We ask at which strain along [010] under uniaxial stress the volume per atom of Sr2CaTi3O9 (Cmmm) reaches 11.477 Å³, within 0.010 Å³. We answer this with LDA calculations in VASP. Calculations are available only at -2, -1, 0, +1 and +2 %.

The initial setting is 0 %. It yields 11.364 Å³.
The result to date is too low. The next step follows from the fact that stretching a crystal usually gives it more volume. Setting +2 % gives 11.477 Å³.
It matches 11.477 Å³ within the tolerance. The search ends after two runs.